This search concerns Ga5As3P2 (Cm). We want the strain along [100] under uniaxial stress at which its volume per atom is 22.005 Å³, within 0.030 Å³. All runs use PET-MAD-S 1.6+D3(BJ) in UPET 0.3.1. Pick the setting from this list: 0, +1.5, +3 and +4.5 %. Other values cannot be run.

Run 1 is at 0 %. We get 21.393 Å³. The value so far is too low. Since stretching a crystal usually gives it more volume, we move to +1.5 %. It gives 21.581 Å³.

We draw a straight line through the last two results. It meets the target at about +4.9 %. We run at +4.5 %, the closest setting we have, and get 22.002 Å³. The result is within the tolerance. The search is done.